Sought is the biaxial strain in the (10-10) plane at which Ti4AlCdC2 (P-6m2) has an in-plane stress of -2.4 GPa, within 0.5 GPa. Calculations with PBEsol in VASP are used. Results can be obtained at -1.6, -0.8, +0.8 and +1.6 % and at no intermediate or additional settings.

At -1.6 %, a value of -5.1 GPa is obtained.
It is known that more stretching needs more tensile stress. With the current value too low, +0.8 % was therefore chosen next, and 2.3 GPa was obtained.
A straight line through the last two runs reaches the target at about -0.72 %. The nearest available setting is -0.8 %, which gives -2.4 GPa.
Since the target is reached within the tolerance, the search is complete.